Which pressure brings the lattice parameter c of Se2C (P4_2/mnm) to 5.9303 Å, give or take 0.0200 Å? The answer comes from HSE06+D3 calculations in VASP 6.6.1. At present, the runs are limited to 0, 0.5, 1 and 1.5 GPa.

At 0 GPa, the starting run gives 6.3181 Å. The value so far is too high. Since pressure usually shortens the lattice parameters, the next run uses 1 GPa, which gives 6.0523 Å. A linear estimate from the previous two runs gives about 1.46 GPa. Next comes 1.5 GPa, the nearest available setting, with 5.9420 Å. That result is close enough to 5.9303 Å, and the search stops after three runs.

Each run mentioned so far is given below, in order of execution.

```
pressure (GPa)   c (Å)
0               6.3181
1               6.0523
1.5             5.9420
```